Electron affinity as a selection criterion for films that contain sulfur

Among 12 films that contain sulfur, the one with an electron affinity of 3.00 eV, within 0.05 eV, is sought. The electron affinity is calculated with PBEsol in VASP for one candidate at a time.

The following table lists the band gap of every candidate, as known from earlier calculations.

| candidate | crystal structure | film | band gap (eV) |
|---|---|---|---|
| GeS2(110) | I-42d | 13.8 Å | 2.0 |
| Na3SbS4(001) | I-43m | 14.2 Å | 2.0 |
| ZnBe3Se2S2(11-20) | R3m | 7.2 Å | 2.5 |
| Zn4TeS3(11-20) | P3m1 | 3.9 Å | 2.9 |
| Cd3TeSeS(11-20) | P3m1 | 8.7 Å | 1.4 |
| TiAg4S4(100) | I-42m | 8.8 Å | 0.5 |
| AgGaS2(110) | I-42d | 16.0 Å | 1.4 |
| CuBiS2(100) | Pnma | 6.2 Å | 0.7 |
| ScBS3(100) | I-4m2 | 3.4 Å | 1.2 |
| Zn2Hg2TeS3(11-20) | – | 8 Å, Te at the surface | 1.5 |
| Sc2SeSO(11-20) | P6_3mc | 7.1 Å | 1.7 |
| CdPbSeS(11-20) | R3m | 4.1 Å | 1.8 |

Candidates are selected using a trend found in earlier results for films that contain sulfur: those with a larger band gap mostly have a smaller electron affinity.

The search starts with GeS2(110), which gives 4.65 eV. A larger band gap is sought in the next candidate because the last result lies above the target. This leads to Zn4TeS3(11-20), with 2.9 eV, which gives 3.03 eV. The search ends here, since this crystal reaches the target of 3.00 eV within the tolerance after two runs.